This entry records a search for the strain along [001] under uniaxial stress at which CoNi4Si10 (C2/m) attains a volume per atom of 13.087 Å³ to within 0.008 Å³, using PET-OMat-S in UPET 0.3.1. For this question the available runs cover -3, -2, -1 and 0 % only.

The search begins at -3 %, where the result is 12.986 Å³. Given that stretching a crystal usually gives it more volume, a result that is too low calls for a move toward -2 %. The run there gives 13.041 Å³.

By a linear estimate from the last two runs, the target should lie near -1.2 %. Using the closest available setting, -1 %, gives 13.092 Å³. This meets the target of 13.087 Å³ within the tolerance, and the search is complete.